The task is to find the biaxial strain in the (001) plane at which the minimum direct gap of AlGaCu2S4 (I-4) reaches 1.124 eV, within 0.005 eV. PBE calculations in VASP provide the answer. The available runs cover 0, +0.75, +1.5 and +2.25 % and no settings in between.

The first run, at +0.75 %, gives 1.093 eV. The value falls short of the target. A single run gives no direction, so we try +1.5 % next and get 1.062 eV.

A linear estimate from the last two results points to roughly 0.00 %, so the next run goes to 0 %, the closest available setting, and returns 1.127 eV. The result lies within the tolerance, which ends the search after three runs.